The task is to pick from 8 crystals that contain scandium the one whose shear modulus comes within 3.00 GPa of 25.38 GPa. Calculations with PET-OMat-S in UPET are run for one candidate at a time.

From earlier calculations we have the volume per atom for each candidate. These values are shown below.

```
candidate     structure  volume per atom (Å³)
ScZrIr4           F-43m                  17.0
Y3Sc2InN6            Cm                  13.4
Sc3Zn        Cu3Au type                  21.4
Sc2BiP             R-3m                  22.6
ScPdSb     half-Heusler                  21.6
Sc2AlN3          Cmc2_1                  12.5
ScZr2N3            Immm                  11.9
ScAlAu           P6_3mc                  18.6
```

Earlier results for crystals that contain scandium show that volume per atom and shear modulus mostly move in opposite directions, so that a larger volume per atom tends to go with a smaller value of shear modulus. We use this to guide the choice among the candidates.

First we calculate ScPdSb and obtain a shear modulus of 49.34 GPa. This is too high, so we turn to a crystal with a larger volume per atom: Sc2BiP, whose volume per atom is 22.6 Å³. It gives 23.70 GPa. This is the crystal we were looking for, and it took two runs to find it.